Calculations with WC, carried out in SIESTA, are used to find the biaxial strain in the (0001) plane at which RbLaS2 (R-3m) has a minimum direct gap of 2.716 eV, to within 0.002 eV. At settings other than -2, -1, 0, +1 and +2 %, no runs could be done.

At 0 %, the first calculation yields 2.651 eV.

The value lies below the target. To establish the direction of change, a further run is made at −2 %, which yields 2.500 eV.

A straight line fitted through the two latest points meets the target near +0.9 %. The closest setting available, +1 %, yields 2.711 eV.

The last step went in the right direction but not far enough. The next run is at +2 %, further along, and gives 2.720 eV.

Between the adjacent settings +1 % and +2 % the result passes the target of 2.716 eV without either value lying within the tolerance. The nearest result is that of +2 %, 2.720 eV. Interpolating linearly, the target would be reached at about +1.6 %.

The following table records each run in the sequence in which it was made.

```
strain (%)	minimum direct gap (eV)
0	2.651
-2	2.500
1	2.711
2	2.720
```